At what pressure does the band gap of H4C8N (P-1) reach 1.14 eV, within 0.01 eV? Calculations with LDA in GPAW were used to find out. Be aware that the structures were not relaxed with the same method. The relaxation was done earlier with r2SCAN+D3(BJ). Calculations are available only at the following settings: 0, 1, 2 and 3 GPa.

The first run, at 0 GPa, gives 1.38 eV. The first run sat at one end of the available settings and its value came out too high. That leaves only the settings on one side, so the next run uses 2 GPa, which gives 1.18 eV.

The direction was right, but the step fell short. The next run, at 3 GPa, gives 1.11 eV. No setting reaches the target within the tolerance. The target of 1.14 eV lies between the results for 2 GPa and 3 GPa, which are neighbours, but neither is close enough. The nearer one is 3 GPa, with 1.11 eV. A straight line between the two results would hit the target at about 2.6 GPa.